Among 9 crystals of space group P-4m2 that contain tungsten, we look for one that reaches a mean nearest-neighbour distance of 2.609 Å, within 0.030 Å, calculating each candidate with PET-OMat-S in UPET.

The table below lists the mean atomic mass of each candidate, which is already known:

| candidate | mean atomic mass (u) |
|---|---|
| TiV3W8 | 139.3 |
| NbW7 | 172.5 |
| Hf4W2SiGeO16 | 59.9 |
| Zr3WO8 | 48.8 |
| HfWS4 | 81.8 |
| Co4Ni3W | 74.5 |
| Hf4TiWSi2O16 | 52.4 |
| WSiC2 | 59.0 |
| Li12WMoN8 | 21.6 |

Earlier results for crystals of space group P-4m2 that contain tungsten show that those with a higher mean atomic mass mostly have a larger mean nearest-neighbour distance, and this guides the choice of the next candidate.

1. A first calculation for Hf4W2SiGeO16 yields 1.878 Å.
2. Since the value is too low, we choose NbW7, with a higher mean atomic mass of 172.5 u. The calculation gives 2.623 Å.

The crystal thus fulfils the condition, and the search ends after two runs.